Biaxial strain in its plane needed for a target density of states near the Fermi level in HfTeS (single layer)

Target: a density of states near the Fermi level of 0.202 states/eV per atom for HfTeS (single layer), within 0.007 states/eV per atom. Setting varied: biaxial strain in its plane. Method: LDA+SOC in GPAW. Structure relaxation was done with PBEsol prior to the calculations listed here. The data set covers -1.2, 0, +1.2 and +2.4 % and no other settings.

The first run, at 0 %, gives 0.251 states/eV per atom.

Too high. A single run gives no direction, so we try −1.2 %. The result is 0.296 states/eV per atom.

By a straight line through the last two points, the target lies at about +1.3 %. Nearest setting: +1.2 %. Result: 0.206 states/eV per atom.

The target is met within the tolerance. The search ends after three runs.